For AuSn8Sb (C222), the biaxial strain in the (001) plane is varied until the density is 7.806 g/cm³ within 0.010 g/cm³. All runs use PBEsol in SIESTA. No settings other than -1.5, -0.75, 0, +0.75 and +1.5 % are available for runs.

The search starts at 0 %, with a result of 7.715 g/cm³. The current value is too low. It is known that stretching a crystal usually lowers its density. The next setting is therefore -1.5 %, giving 7.807 g/cm³. The result is within the tolerance, and the search stops.